Using PBE+D3(BJ) in VASP, calculate the substitution energy of 15 lead-doped crystals that contain selenium one by one until one comes to 1.02 eV within 0.07 eV. Previously calculated distance to the site's neighbours per candidate:

| candidate | crystal structure | defect | mean distance to neighbours (Å) |
|---|---|---|---|
| GaIn3Te2Se2 | P3m1 | Pb-doped, cell of 32 atoms | 2.8716 |
| GaIn3Se3S | P3m1 | Pb-doped, +3% biaxial strain in the (0001) plane, cell of 32 atoms | 2.8594 |
| Bi2Sb2Te3Se3 | R3m | Pb-doped, cell of 30 atoms | 3.0372 |
| Bi5SbSe6 | P3m1 | Pb-doped, cell of 36 atoms | 3.0514 |
| GaInSe2 | P3m1 | Pb-doped, cell of 32 atoms | 2.8450 |
| Bi3Se4 | R-3m | Pb-doped, cell of 28 atoms | 3.0397 |
| InSe | P6_3/mmc | Pb-doped, cell of 32 atoms | 2.8639 |
| GaInSeS | P3m1 | Pb-doped, cell of 32 atoms | 2.7271 |
| Sb4Te5Se | R-3m | Pb-doped, cell of 30 atoms | 3.1032 |
| Sb4SeS5 | Cm | Pb-doped, cell of 30 atoms | 2.9283 |
| BiSbSe3 | R3m | Pb-doped, cell of 35 atoms | 3.0348 |
| TaBiSe4 | P-6m2 | Pb-doped, −1.5% biaxial strain in the (0001) plane, cell of 24 atoms | 2.9134 |
| Sb2SeSI2 | P2_1/m | Pb-doped, cell of 24 atoms | 2.8846 |
| Al2SeS | R3m | Pb-doped, cell of 28 atoms | 2.7400 |
| Ga3InSe3S | P3m1 | Pb-doped, cell of 32 atoms | 2.7732 |

Guide for the search: among lead-doped crystals that contain selenium, the distance to the site's neighbours and the substitution energy have mostly moved in opposite directions in earlier results, a larger distance to the site's neighbours going with a lower substitution energy.

1. For Pb-doped GaInSeS, taken first, the calculated substitution energy is 1.46 eV.
2. Result above target. Next candidate Pb-doped Ga3InSe3S, whose distance to the site's neighbours of 2.7732 Å is larger. It gives 1.54 eV.
3. The result for Pb-doped Ga3InSe3S runs counter to the rule and away from the target, which shows the distance to the site's neighbours is not all that matters. The search goes on. Since the last result is too high, tried Pb-doped GaIn3Se3S (a larger distance to the site's neighbours, 2.8594 Å) and got 1.18 eV.
4. From a linear estimate the target should lie at a distance to the site's neighbours of about 2.8977 Å. The nearest candidate still untried is Pb-doped Sb2SeSI2, at 2.8846 Å, which gives 0.18 eV.
5. The last two results, joined by a straight line, meet the target at a distance to the site's neighbours of about 2.8634 Å. Of the remaining crystals, Pb-doped InSe (2.8639 Å) is closest. It gives 1.14 eV.
6. That is above the target. Moved to a larger distance to the site's neighbours with Pb-doped GaIn3Te2Se2, at 2.8716 Å. Result: 1.06 eV.

This is the crystal sought (target 1.02 eV). Search stopped after six runs.